**Finding the biaxial strain in the (100) plane at which Sn (I4_1/amd) has the desired Fermi velocity**

This search concerns Sn (I4_1/amd): which biaxial strain in the (100) plane brings its Fermi velocity to 12.292 ×10⁵ m/s, within 0.020 ×10⁵ m/s? Each run is a calculation with WC+SOC in FLEUR. The crystal structures had been relaxed beforehand with a different method, r2SCAN. Runs may be made at -0.8, 0, +0.8 and +1.6 %. No other settings are possible.

The first run, at 0 %, gives 12.245 ×10⁵ m/s. Too low. With one run only, the direction is unclear, and a second run at +1.6 % is made. It yields 12.015 ×10⁵ m/s.

The change moved away from the target. A run on the other side, at -0.8 %, gives 12.348 ×10⁵ m/s. The settings -0.8 % and 0 % are adjacent, and the target, 12.292 ×10⁵ m/s, falls between their results. Neither lies within the tolerance, so the search ends without a match. The nearest result is that of 0 %, 12.245 ×10⁵ m/s. Linear interpolation places the target at about -0.37 %.